# The volume per atom of NbN (wurtzite) as a function of pressure: locating a target value

Our question concerns NbN (wurtzite): which pressure yields a volume per atom of 12.719 Å³ within 0.030 Å³? We proceed by running PET-MAD-S 1.6 calculations in UPET 0.3.1. Calculations are available only at 0, 3, 6 and 9 GPa, so the answer has to be one of these settings.

A first calculation at 0 GPa yields 13.081 Å³. 6 GPa is the next choice: the value is too high, and pressure lowers the volume per atom. It yields 12.710 Å³. We have thus reached 12.719 Å³ within the tolerance, and the search finishes here. Interpolation between the calculated points puts the setting for exactly 12.719 Å³ at about 5.85 GPa.